# Candidates among crystals that contain manganese for a required maximum atomic spin moment

Which of 15 crystals that contain manganese has a maximum atomic spin moment of 3.707 μB, within 0.080 μB? The maximum atomic spin moment is calculated with PBEsol in Quantum ESPRESSO, one candidate at a time.

The table below lists the candidates together with their volume per atom, as obtained in earlier calculations.

| candidate | structure | volume per atom (Å³) |
|---|---|---|
| LiMn | CsCl type | 13.9 |
| MnRuAs | P-62m | 14.3 |
| MnFePt6 | P4/mmm | 14.4 |
| Na2MnO3 | C2/m | 10.3 |
| Mn2Co3Au3 | P-4m2 | 13.5 |
| NbMnP2 | P-3m1 | 13.9 |
| Mn2FeSn | Ama2 | 13.2 |
| MnNi2Sb | Heusler | 13.3 |
| NaMnF3 | cubic perovskite | 13.9 |
| Mn6Fe3Si2Ge | P-3m1 | 10.8 |
| Mn3Ge | Pm-3n | 11.2 |
| MnFeNiO4 | Imma | 9.9 |
| MnFeNi5Ru | Pmm2 | 11.0 |
| LiMnO2 | Fddd | 9.0 |
| MnFe3Ni2Pt2 | Pmmm | 12.4 |

Earlier results for crystals that contain manganese show that a larger volume per atom mostly goes with a larger maximum atomic spin moment. This is used to guide the choice of candidates.

The first candidate is MnFeNiO4, and its maximum atomic spin moment comes out as 3.135 μB.

The value falls short of the target. Next, MnFeNi5Ru is chosen for its larger volume per atom (11.0 Å³), and 2.732 μB is obtained.

With MnFeNi5Ru, the distance to the target increases, so the volume per atom cannot be the only relevant quantity. The search is carried on. As the value lies below the target, Mn2FeSn is selected, having a larger volume per atom of 13.2 Å³. It gives 1.801 μB.

The result for Mn2FeSn moved away from the target, contrary to the rule of thumb, so the volume per atom is evidently not the only factor. The search is continued. Since the result is too low, a larger volume per atom is required. The candidate MnFePt6 (14.4 Å³) gives 3.741 μB.

This crystal is accordingly taken as the one that was looked for, and no further crystals are examined.